# Searching crystals of space group R3m that contain bismuth for a target density of states near the Fermi level

We search 8 crystals of space group R3m that contain bismuth for one with a density of states near the Fermi level of 0.544 states/eV per atom, within 0.020 states/eV per atom, and calculate each candidate in turn with LDA in VASP 6.6.1. For each candidate we already know the mean atomic mass, as listed below.

| candidate | mean atomic mass (u) |
|---|---|
| GeBiSbSe4 | 102.75 |
| Ga3In2Bi2As3 | 108.15 |
| AlGa4Bi3P2 | 99.48 |
| GePbBi2 | 174.45 |
| SnPbBi2 | 185.97 |
| SiPbBi2 | 163.31 |
| BeGeBi2 | 124.90 |
| GaInBi2 | 150.63 |

For crystals of space group R3m that contain bismuth, earlier results link a higher mean atomic mass to a higher density of states near the Fermi level in most cases, and we pick candidates accordingly. Our first calculation, for GaInBi2, yields 0.121 states/eV per atom. This is too low, so we move to a crystal with a higher mean atomic mass: SnPbBi2, with 185.97 u. It gives 0.535 states/eV per atom. This crystal meets the target of 0.544 states/eV per atom, so the search ends after two runs.